Crystals that contain zinc: screening by elastic constant C12

The question here is which of the 13 crystals that contain zinc comes to an elastic constant C12 of 54.2 GPa, to within 4.0 GPa. Calculations are done one candidate at a time, with MACE-MPA-0+D3(BJ) in MACE 0.3.16.

For each candidate, the mean nearest-neighbour distance is already known from earlier calculations and is given here.

| candidate | structure | mean nearest-neighbour distance (Å) |
|---|---|---|
| Cs2Zn3TeN2 | P6/mmm | 2.43 |
| ZnGa4CdO8 | F-43m | 2.01 |
| Sc2ZnO4 | spinel | 2.06 |
| MgZnGe2O6 | R3 | 1.91 |
| Zn3Hg3Te5Se | P3m1 | 2.68 |
| HfZn2GeO6 | R3 | 1.96 |
| HgZnTe2 | R3m | 2.70 |
| La2ZnO4 | I4/mmm | 2.14 |
| MgZn4O5 | R3m | 1.99 |
| MgZnSe2 | P6_3mc | 2.49 |
| ScZn3InO6 | R3m | 2.01 |
| ZnSiN2 | R3m | 1.78 |
| MgHf2ZnO6 | R3 | 2.04 |

Earlier results for crystals that contain zinc show that those with a larger mean nearest-neighbour distance mostly have a lower elastic constant C12, and this guided the choice of candidates.

1. Starting with ZnGa4CdO8, the calculated elastic constant C12 is 142.7 GPa.
2. With the result too high, the next choice is Zn3Hg3Te5Se, which has a larger mean nearest-neighbour distance (2.68 Å). The calculation gives 40.9 GPa.
3. Taking the last two results as points on a straight line places the target at a mean nearest-neighbour distance near 2.59 Å. With 2.49 Å, MgZnSe2 is the nearest remaining candidate. It gives 46.4 GPa.
4. Draw a straight line through the last two results. It reaches the target near a mean nearest-neighbour distance of 2.22 Å. The closest remaining candidate is La2ZnO4 (2.14 Å), and it gives 73.2 GPa.
5. On a linear estimate the target corresponds to a mean nearest-neighbour distance of about 2.39 Å. Among those left, Cs2Zn3TeN2 lies closest with 2.43 Å. Its result is 55.2 GPa.

As this is close enough to the target of 54.2 GPa, no further crystals were examined.